Task: find which of 11 crystals that contain tungsten has a density of states near the Fermi level of 0.336 states/eV per atom, within 0.010 states/eV per atom. The density of states near the Fermi level is calculated for one candidate at a time, with PBE in FLEUR. The table lists the known mean atomic mass of each candidate.

| candidate | structure | mean atomic mass (u) |
|---|---|---|
| Ta2WSi6 | C222 | 79.36 |
| TiAgRuW | P4mm | 110.16 |
| AlW6Si | Pm-3 | 144.76 |
| AgIrW2 | Pmm2 | 166.94 |
| WSiC2 | R3m | 58.99 |
| ZrTiW2Si4 | Pm | 77.39 |
| WB2 | P6/mmm | 68.49 |
| WMo6 | C2/m | 108.51 |
| CrWN | P4/nmm | 83.28 |
| TiWSi4 | F222 | 57.34 |
| Ta3NbWMo3 | Cmm2 | 138.43 |

Guide for the choice: among crystals that contain tungsten, a higher mean atomic mass has mostly come with a higher density of states near the Fermi level in earlier results. WB2 is calculated first and gives 0.469 states/eV per atom. Too high, so we look for a lower mean atomic mass. TiWSi4 has 57.34 u. It gives 0.330 states/eV per atom. This crystal fits the target 0.336 states/eV per atom. The search ends here, after two runs.